### Screening germanium-doped crystals by substitution energy

Which of 16 germanium-doped crystals has a substitution energy of 4.33 eV, within 0.20 eV? The substitution energy is calculated for one candidate at a time, with PBE in Quantum ESPRESSO 7.5.

Each candidate has a known distance to the site's neighbours. These values come from earlier calculations and are listed below.

| candidate | crystal structure | defect | mean distance to neighbours (Å) |
|---|---|---|---|
| In | fcc | Ge-doped, cell of 27 atoms | 3.3078 |
| V6Ni16Si7 | Fm-3m | Ge-doped, cell of 29 atoms | 2.2874 |
| AlNi | R-3m | Ge-doped, cell of 32 atoms | 2.6221 |
| Li2NbMn3O8 | C2/m | Ge-doped, cell of 28 atoms | 1.9677 |
| ScInO3 | R32 | Ge-doped, cell of 40 atoms | 2.1822 |
| CsBe2BO3F2 | R32 | Ge-doped, cell of 36 atoms | 1.7816 |
| ScNiSb | half-Heusler | Ge-doped, cell of 24 atoms | 2.6000 |
| ScAl2InN4 | Pm | Ge-doped, cell of 32 atoms | 2.4472 |
| Cu3SbSe4 | I-42m | Ge-doped, cell of 32 atoms | 2.4708 |
| RuSbAs | Pmn2_1 | Ge-doped, −1% biaxial strain in the (010) plane, cell of 24 atoms | 2.5578 |
| GaPt6Bi | P4/mmm | Ge-doped, cell of 32 atoms | 2.8032 |
| InBP2 | P-4m2 | Ge-doped, cell of 32 atoms | 2.5026 |
| RuSi | P2_13 | Ge-doped, cell of 32 atoms | 2.7558 |
| HfSi2SnO8 | I-4m2 | Ge-doped, cell of 48 atoms | 2.1945 |
| MgSiO3 | Imm2 | Ge-doped, cell of 30 atoms | 1.9005 |
| Al4P3N | P-43m | Ge-doped, cell of 32 atoms | 2.4414 |

A rule from earlier results applies to germanium-doped crystals. Those with a larger distance to the site's neighbours mostly have a lower substitution energy. So the distance to the site's neighbours guides the choice.

Candidate one is Ge-doped Cu3SbSe4. Its calculated substitution energy is -0.58 eV.

This falls short. A smaller distance to the site's neighbours should help, so Ge-doped CsBe2BO3F2 is tried. Its distance to the site's neighbours is 1.7816 Å, its result 4.52 eV.

This is within the tolerance. It is the crystal we were looking for.